Setting the pressure for a target minimum direct gap in AlGaIn2O6 (P-6m2)

Calculations with r2SCAN in the unnamed plane-wave code are used to find the pressure at which the minimum direct gap of AlGaIn2O6 (P-6m2) comes to 3.134 eV, within 0.020 eV. The available runs cover 0, 2, 4 and 8 GPa and nothing in between.

A first run at 0 GPa returns 2.824 eV.
The search began at one boundary of the settings, where the value proved too low. Moving to the only side left, it tries 2 GPa and finds 2.906 eV.
A straight line through the last two runs reaches the target at about 7.6 GPa. The nearest available setting is 8 GPa, which gives 3.136 eV.
This lies close enough to the target to end the search.